# Finding a target maximum zone-centre phonon frequency without LO shift among crystals of space group Pm

Among 12 crystals of space group Pm, a maximum zone-centre phonon frequency without LO shift of 380.19 cm⁻¹ (tolerance 10.00 cm⁻¹) is sought. Each candidate is calculated in turn with MACE-MPA-0 using MACE 0.3.16.

The following table gives the known mean atomic mass of every candidate.

| candidate | mean atomic mass (u) |
|---|---|
| Zn2CdCoO4 | 46 |
| Fe2NiPtB4 | 51 |
| YGaIn2N4 | 56 |
| Ge3Sn4Pb | 112 |
| CoNiRu2Si4 | 54 |
| Pd2PtRuGe4 | 100 |
| Fe3Pd5 | 87 |
| NiPt3Si4 | 95 |
| CoPd3SiGe3 | 78 |
| TaNbSe5 | 96 |
| Ni3Cu3Sn2 | 76 |
| MgCdSn2O4 | 55 |

Among crystals of space group Pm, a higher mean atomic mass mostly goes with a lower maximum zone-centre phonon frequency without LO shift, according to earlier results. The search uses this. Starting with TaNbSe5 gives a maximum zone-centre phonon frequency without LO shift of 207.70 cm⁻¹. Too low. The next choice is CoPd3SiGe3, whose mean atomic mass is lower at 78 u. It yields 274.39 cm⁻¹. A straight line through the last two results puts the target at a mean atomic mass of about 49 u. Of the remaining candidates, Fe2NiPtB4 comes nearest, with 51 u. It gives 638.51 cm⁻¹. A linear estimate from the last two results gives a mean atomic mass of about 70 u. The closest remaining candidate is Ni3Cu3Sn2 (76 u), which yields 217.90 cm⁻¹. The result falls short of the target. Next is a crystal with a lower mean atomic mass, CoNiRu2Si4 (54 u), which gives 382.61 cm⁻¹. This crystal meets the criterion, so no further candidates are checked.